Target lattice parameter c for MgBi2O6 (P4_2/mnm) and the share of Bi replaced by As that yields it

Target: a lattice parameter c of 9.907 Å for MgBi2O6 (P4_2/mnm), within 0.010 Å. The share of Bi replaced by As is varied. Runs use PET-OMat-S in UPET 0.3.1. Runs are available only at 0, 6.25, 12.5 and 25 %.

The search starts at 12.5 %. The result is 9.770 Å. This is below the target. To find the direction, a second run is made at 0 %. It gives 9.909 Å. This is within the tolerance. The search ends. An interpolation between the runs puts exactly 9.907 Å at about 0.18 %.